### Finding the share of Ni replaced by Pd that gives Ni4Si3Ge (Pm) a chosen lattice parameter a

Our target is a lattice parameter a of 5.31 Å for Ni4Si3Ge (Pm), with a tolerance of 0.02 Å. The setting we vary is the share of Ni replaced by Pd, and each run uses PBEsol in the unnamed plane-wave code. Calculations are available only at the following settings: 0, 25, 50, 75 and 100 %.

A first run at 100 % yields 5.59 Å. The first run used the setting at one end of the available range, and its result was too high. That leaves only the settings on one side, so the workflow moves on to 50 %, which gives 5.40 Å. Fitting a straight line to the last two runs places the target at about 26 %. We take 25 %, the nearest available setting, which yields 5.31 Å. This meets the target within the tolerance, and the search is complete after three runs.